Screening crystals of two elements for a given minimum direct gap

Which of 9 crystals of two elements has a minimum direct gap of 2.00 eV, within 0.10 eV? The minimum direct gap is calculated with revPBE in ABINIT 10.8.3, one candidate at a time. All crystal structures had first been relaxed with PBEsol. Each candidate's mean atomic mass, known beforehand, is listed below.

```
candidate    structure  mean atomic mass (u)
Nb2O5             P2/m                    38
SiO2            rutile                    20
B6As              R-3m                    20
TiO2             Fd-3m                    27
SiGe3            P-4m2                    61
AlN           wurtzite                    20
SiC        zinc blende                    20
GeO2             Fd-3m                    35
GaP        zinc blende                    50
```

Past results for crystals of two elements: where the mean atomic mass is higher, the minimum direct gap is mostly smaller. Choosing candidates on that basis.

1. Began with TiO2 and got 3.41 eV.
2. Result above target. Next candidate Nb2O5, whose mean atomic mass of 38 u is higher. It gives 2.56 eV.
3. Too high, so next a crystal with a higher mean atomic mass: GaP (mean atomic mass 50 u), which gives 1.98 eV.

This meets the target. Crystal GaP, result 1.98 eV, total three runs.